This section determines the biaxial strain in the (001) plane at which MnCdTe2 (Cm) has a strain normal to the plane of -0.7 %, to within 0.1 %, using PBEsol calculations in VASP. I could run the calculations only at the following settings: -1.5, -0.75, +0.75 and +1.5 %.

At -1.5 %, the first calculation yielded 1.5 %. The last result was too high, and because a crystal that is stretched in a plane usually gets thinner across it, the following run used +0.75 %. It returned -0.7 %. Since this value lies within the tolerance, no further runs were needed, and the search took two runs in total.